# Determination of the strain along [010] under uniaxial stress that gives MnNiGe (Pnma) a specified volume per atom

At which strain along [010] under uniaxial stress does the volume per atom of MnNiGe (Pnma) come to 13.080 Å³, within 0.005 Å³? Calculations with PET-OMat-S, performed in UPET 0.3.1, are used to answer this. Calculations are available only at the following settings: 0, +1.2, +2.4 and +3.6 %.

At +2.4 %, the initial run gives 13.115 Å³. With the result too high, the next setting is chosen on the side indicated by physics: stretching a crystal usually gives it more volume. The run at +1.2 % returns 13.079 Å³. This satisfies the tolerance, and the search is concluded.